We look for a crystal among 10 crystals that contain tantalum whose density of states near the Fermi level is 0.56 states/eV per atom, to within 0.03 states/eV per atom. Candidates are calculated one by one with PBEsol in CP2K 2026.2.

The mean nearest-neighbour distance of each candidate is known from earlier calculations and is listed below.

| candidate | structure | mean nearest-neighbour distance (Å) |
|---|---|---|
| Ta2VCN2 | Pm | 2.050 |
| TaSn | P6_3/mmc | 2.647 |
| TaNbC2 | R-3m | 2.213 |
| Ta3NbC4 | Pmmm | 2.209 |
| KSrTaNbO6 | F-43m | 2.159 |
| TaNbS5 | Pm | 2.369 |
| ZrTaCo4Si4 | Cmmm | 2.330 |
| TaAl2Ru | I4/mmm | 2.735 |
| ZrTaV2N4 | R-3m | 2.117 |
| TaCo2Mo | Cmmm | 2.619 |

Earlier results for crystals that contain tantalum show that those with a larger mean nearest-neighbour distance mostly have a higher density of states near the Fermi level. This guides the choice of the next candidate.

The first candidate is KSrTaNbO6, whose density of states near the Fermi level comes out at 0.17 states/eV per atom.

Since the value falls short of the target, TaNbS5 was taken next because of its larger mean nearest-neighbour distance of 2.369 Å. The result is 0.55 states/eV per atom.

This crystal is the one the search was for. It took two runs to find it.